Finding the thickness of a film with (111) faces for a target density of states near the Fermi level in Al3Co (Cu3Au type)

The task is to find the thickness of a film with (111) faces that gives Al3Co (Cu3Au type) a density of states near the Fermi level of 0.55 states/eV per atom. The result may differ from the target by 0.01 states/eV per atom. Each run uses PBE in CP2K. All structures had already been relaxed with LDA. This is a different method from the one used for the values. The only settings that can be computed are 4.3, 6.5, 8.6 and 10.8 Å.

The first setting tried is 10.8 Å. The calculation gives 0.47 states/eV per atom.

The first run was made at a setting at one end of the range, and its value was too low, so only settings on one side remain. The next run therefore uses 6.5 Å, which gives 0.64 states/eV per atom.

Between 6.5 Å and 10.8 Å the value crosses the target. The next setting, 8.6 Å, lies in that range. It yields 0.55 states/eV per atom.

This value is close enough to 0.55 states/eV per atom. The search ends after three runs.